# Mean nearest-neighbour distance across crystals that contain germanium: locating a target value

The candidates are 12 crystals that contain germanium, and the target is a mean nearest-neighbour distance of 2.40 Å, within 0.03 Å. Calculations with MS2 in GPAW 26.7.0 treat them one at a time.

The search can draw on the mean atomic mass, which is known for every candidate:

| candidate | mean atomic mass (u) |
|---|---|
| Si3Ge2SnC2 (Cm) | 46.53 |
| Si6GeSn5 (P3m1) | 69.56 |
| LiCu2Ge (Heusler) | 51.67 |
| TiGeO4 (P-4m2) | 30.75 |
| ZrGeO4 (P-4m2) | 37.98 |
| MgGeAs2 (I-42d) | 61.69 |
| NbRhGe (half-Heusler) | 89.48 |
| LiAlGe (half-Heusler) | 35.52 |
| Ge4TeSe3 (R3m) | 81.88 |
| GeSn (zinc blende) | 95.67 |
| SiGe (P-6m2) | 50.36 |
| NbGe2 (I4/mmm) | 79.39 |

Within crystals that contain germanium, those with a higher mean atomic mass have mostly shown a larger mean nearest-neighbour distance in earlier results, and the selection follows this rule.

The search opens with TiGeO4, at 1.86 Å. A value that is too low calls for a higher mean atomic mass, so Si6GeSn5, whose mean atomic mass is 69.56 u, is calculated next, giving 2.48 Å. From a linear estimate, the target should correspond to a mean atomic mass of about 64.55 u. Next is MgGeAs2, whose mean atomic mass of 61.69 u is nearest to that, giving 2.48 Å. Since the result exceeds the target, the next choice is LiCu2Ge, whose mean atomic mass of 51.67 u is lower. It yields 2.52 Å. Against the rule of thumb, the value for LiCu2Ge is further from the target than before. The mean atomic mass is therefore not all that counts, and further candidates follow. With the result above the target, the search moves to a lower mean atomic mass and takes Si3Ge2SnC2 (46.53 u), which gives 2.07 Å. The last two results, taken along a straight line, suggest a mean atomic mass of roughly 50.30 u. Among the candidates left, SiGe with 50.36 u is the closest match and gives 2.38 Å. The search therefore ends here, with this crystal as the one sought.